### Finding the pressure that gives Ta6CN5 (P2/m) the wanted lattice parameter c

For Ta6CN5 (P2/m), the lattice parameter c should come to 7.60 Å, within 0.01 Å, and the task is to find the pressure that does this. Calculations are made with PET-OMAD-S in UPET 0.3.1. Runs are possible only at the following settings: 0, 1.5, 3 and 6 GPa.

The first run, at 0 GPa, gives 7.64 Å. The value so far is too high. Since pressure usually shortens the lattice parameters, the next run moves to 1.5 GPa, which gives 7.63 Å. A linear estimate from the last two points puts the target near 6.0 GPa. I run at 6 GPa, the closest setting, and get 7.60 Å. The target of 7.60 Å is now met within the tolerance, so the search ends after three runs.